Determination of the share of Sb replaced by Bi that yields a prescribed mean nearest-neighbour distance in Sb2Te3 (single layer)

The aim is a mean nearest-neighbour distance of 3.0107 Å for Sb2Te3 (single layer), with a tolerance of 0.0020 Å. The required share of Sb replaced by Bi is located by a series of PBE calculations in CP2K. The settings considered here are restricted to 0, 25, 50, 75 and 100 %.

A first calculation at 0 % gives 2.9453 Å. The first calculation used the setting at one end of the range and gave a value below the target. The search was accordingly restricted to the remaining side, where 25 % yielded 2.9694 Å.

A linear estimate from the last two runs places the target near 68 %. The closest setting available is 75 %, and it yields 3.0049 Å. Since the target was approached but not reached, the setting is moved further, to 100 %, resulting in 3.0158 Å. No setting was found that meets the target. The results for 75 % and 100 %, which are adjacent, enclose 3.0107 Å, yet both lie outside the tolerance. The nearest value, 3.0158 Å, is obtained with 100 %, and a straight line between the two results reaches the target at roughly 88 %.

A complete list of the runs, arranged chronologically, is given in the following table.

```
share replaced (%)  mean nearest-neighbour distance (Å)
0                                                2.9453
25                                               2.9694
75                                               3.0049
100                                              3.0158
```